At which thickness of a film with (010) faces does the electron affinity of LiYO2 (P2_1/c) reach 1.511 eV, within 0.010 eV? To answer this I ran calculations with PBEsol in VASP. The calculations can only be carried out at 6.1, 9.1, 12.2 and 15.2 Å, so the answer is limited to these settings.

The starting point was 6.1 Å, where the result was 1.714 eV.

With the extreme setting of the first run giving too high a result, every remaining candidate lay on a single side of it. Of these, 9.1 Å was tried next, and the calculation returned 1.587 eV.

The direction was right, though the step was too small. A run further on, at 12.2 Å, gave 1.530 eV.

That moved in the right direction but fell short, so the next run was further on, at 15.2 Å, giving 1.506 eV.

With this result the target is met within the tolerance, after four runs.